The share of S replaced by Se is sought at which the lattice parameter a of HgS (zinc blende) comes to 6.136 Å (tolerance 0.010 Å). Method: PBE in Quantum ESPRESSO. Runs can be made at 0, 25, 50, 75 and 100 % only.

First, at 25 %, the result is 6.065 Å. Too low, so a probe at 0 % follows and gives 5.999 Å. A linear estimate puts the target at about 52 %, so 50 % is next and gives 6.132 Å. The result is close enough to 6.136 Å, so the search is complete after three runs.